I want to know at which biaxial strain in the (110) plane the density of KLaZrSnO6 (I-4) comes to 5.66 g/cm³, within 0.01 g/cm³. To find out, I run CHGNet 0.3.0 calculations in the chgnet package. For this question, I am limited to -2, -1, 0, +1 and +2 %.

A run at 0 % comes first, and it yields 5.72 g/cm³. My result is too high at this point. Since stretching a crystal usually lowers its density, the next setting should be +1 %. It gives 5.66 g/cm³. The result is close enough to the target, so I end the search after two runs.